Here we search 10 crystals of 5 elements for a formation energy of −2.78 eV/atom, to within 0.10 eV/atom. Each candidate is calculated in turn with MACE-MPA-0, using MACE. Each candidate's volume per atom is available from earlier work, summarised here:

```
candidate,structure,volume per atom (Å³)
K3Ba2NaSn2O8,P1,17.889
MgSc2In2CdO8,Pm,13.775
SrCaNbGaO6,I-4,12.391
YMn6Si3Ge2Sn,P-6m2,14.599
ZrHfTiSiO8,I-4,10.600
BaNaRePbO6,F-43m,14.505
MgTiZnSnO6,R3,11.343
BaSrHfPbO6,P4_2/mmc,15.255
Al2GaInPN3,Pm,15.579
Mn2Cu4PtSnS8,Amm2,19.552
```

The choice is guided by a trend seen earlier for crystals of 5 elements: those with a larger volume per atom tend to have a higher formation energy.

1. Candidate one is MgSc2In2CdO8, and it gives −2.39 eV/atom.
2. Too high, so the next pick has a smaller volume per atom. That is SrCaNbGaO6, at 12.391 Å³, and it comes out at −2.79 eV/atom.

After two runs, the answer is SrCaNbGaO6, whose result of −2.79 eV/atom meets the target of −2.78 eV/atom.